The share of Ta replaced by Nb at which Ta2SeO3 (P3m1) has a lattice parameter c of 10.5200 Å (tolerance 0.0020 Å) is determined from a series of PBE+D3(BJ) calculations with the unnamed code. Calculations are available only at 0, 16.7, 50, 83.3 and 100 %.

At 100 %, the calculation yields 10.4653 Å. The value from the first run, taken at the outermost setting, was too low. This left one side of the range open, and 83.3 % was tried next, with the result 10.4987 Å. The value moved toward the target without reaching it, so the setting is taken further, to 16.7 %. Result: 10.5238 Å. Runs at 16.7 % and 83.3 % enclose the target. The intermediate setting 50 % gives 10.5193 Å. The deviation from the target 10.5200 Å is within the tolerance, so the search stops here. Exactly 10.5200 Å corresponds, by interpolation between the runs, to about 44.8 %.